# Screening crystals that contain indium by minimum direct gap

The aim is a crystal with a minimum direct gap of 3.888 eV, within 0.080 eV, chosen from 13 crystals that contain indium. Candidates are calculated one by one with PBE+D4 in CP2K 2026.2.

From earlier calculations I already know the mean nearest-neighbour distance of each candidate:

| candidate | structure | mean nearest-neighbour distance (Å) |
|---|---|---|
| InSbSe3 | R3m | 2.777 |
| BaInIO2 | Cmcm | 2.487 |
| K4LiInF8 | C2/m | 2.247 |
| InTe | P-6m2 | 2.831 |
| AlInSbAs | Pmm2 | 2.588 |
| NaCaIn3P4 | P-43m | 2.655 |
| GaInTe2 | P-6m2 | 2.696 |
| AlGa2In3P6 | P31m | 2.409 |
| In2SeS | P-3m1 | 2.603 |
| InP | zinc blende | 2.558 |
| In3AsP2 | Imm2 | 2.572 |
| ZnIn2Se4 | I-42m | 2.526 |
| GaInSe2 | P-6m2 | 2.564 |

Among crystals that contain indium, a larger mean nearest-neighbour distance has mostly gone with a smaller minimum direct gap in earlier results, so I let that steer the search.

The first candidate is InTe. It gives 0.193 eV.

Since the value lies below the target, I choose a crystal with a smaller mean nearest-neighbour distance. This is K4LiInF8 (2.247 Å), which gives 3.908 eV.

The result lies within the tolerance of the target, which makes this the crystal I wanted.